The candidates are 12 crystals that contain oxygen, and the target is a mean nearest-neighbour distance of 1.948 Å, within 0.010 Å. Calculations with MACE-MPA-0 in MACE treat them one at a time.

Known values of mean atomic mass for the candidates are as follows.

```
candidate          mean atomic mass (u)
KIO4 (F-43m)                         38
LiOsPb2O6 (Fm-3m)                    71
HfTi2VO8 (P2)                        38
Sr2RuBiO6 (Fm-3m)                    58
La3ScO6 (R3)                         56
Na2TaNbO6 (R3)                       42
HfTi2WO8 (P2)                        49
Hf2InTlO6 (Amm2)                     77
Y2TaPO8 (Cm)                         43
MgCo2O4 (Pmmn)                       29
LiTaO3 (R32)                         47
ZrSn3O8 (P3m1)                       48
```

The choice is guided by earlier results for crystals that contain oxygen: in these, a higher mean atomic mass mostly comes with a larger mean nearest-neighbour distance.

Calculation starts with KIO4, whose mean nearest-neighbour distance comes out at 2.070 Å.

The value is too high, which points to a lower mean atomic mass. The next candidate, MgCo2O4 at 29 u, gives 1.938 Å.

With this result the crystal sought is found, and no further candidates are examined.